At which strain along [100] under uniaxial stress does the lattice thermal conductivity at 300 K of HfO2 (Pca2_1) reach 11.8 W/(m K), within 0.1 W/(m K)? This is answered with r2SCAN calculations in the unnamed code. The available settings are -0.5, 0, +0.5 and +1 %. Runs at other values are not possible.

We start at 0 % and obtain 11.4 W/(m K). This is too low, and one run does not show which way to go, so a second run is made at +0.5 %. It gives 10.7 W/(m K). A straight line through the last two runs reaches the target at about -0.29 %. The nearest available setting is -0.5 %, which gives 12.1 W/(m K). The search ends without a match. The target 11.8 W/(m K) lies between the results for -0.5 % and 0 %, which are neighbouring settings, but neither result is within the tolerance. The closer one is -0.5 %, with 12.1 W/(m K). A straight line between the two results reaches the target at about -0.29 %.

The runs made so far are gathered in the following table, in order.

| strain (%) | lattice thermal conductivity at 300 K (W/(m K)) |
|---|---|
| 0 | 11.4 |
| 0.5 | 10.7 |
| -0.5 | 12.1 |